### Searching among crystals that contain tin for a given density

The task was to find which of 16 crystals that contain tin had a density of 5.5 g/cm³, within 0.2 g/cm³. The density was calculated with PBEsol in the unnamed code for one candidate at a time. The table below gives the mean atomic mass of every candidate, which was known before the search.

| candidate | mean atomic mass (u) |
|---|---|
| HoOs2Sn2 (I4/mmm) | 156.56 |
| Ag3Sn (Cu3Au type) | 110.58 |
| NiCu4Sn (C2) | 71.93 |
| Ba2TiSnO6 (Fm-3m) | 53.72 |
| CaGe2Sn3O6 (Cm) | 53.12 |
| CuAuSn2 (P-3m1) | 124.48 |
| Fe2SiSn (P-6m2) | 64.62 |
| Zn2Sn3O5 (R-3m) | 56.69 |
| Ba3SrZr2Sn2O12 (I4mm) | 55.57 |
| NbSn2SbO6 (Pmm2) | 54.81 |
| Hf3SnO8 (P-43m) | 65.18 |
| Si2Ge4Sn3C (Imm2) | 71.48 |
| CsSnF3 (cubic perovskite) | 61.72 |
| Cu2AgSn (P-6m2) | 88.42 |
| Cd4Sn3Pb (I-42m) | 126.62 |
| CuAuSn2 (P312) | 124.48 |

Among crystals that contain tin, a higher mean atomic mass had mostly come with a higher density in earlier results, so this trend was followed when picking candidates.

I started with CuAuSn2 (P312), which gave 10.1 g/cm³. The value was too high. The next candidate therefore had a lower mean atomic mass: Ba2TiSnO6, with 53.72 u, which gave 6.7 g/cm³. Since the result was above the target, I moved to a lower mean atomic mass and took CaGe2Sn3O6 (53.12 u). This gave 5.4 g/cm³. The result was within the tolerance, so this crystal was the one looked for.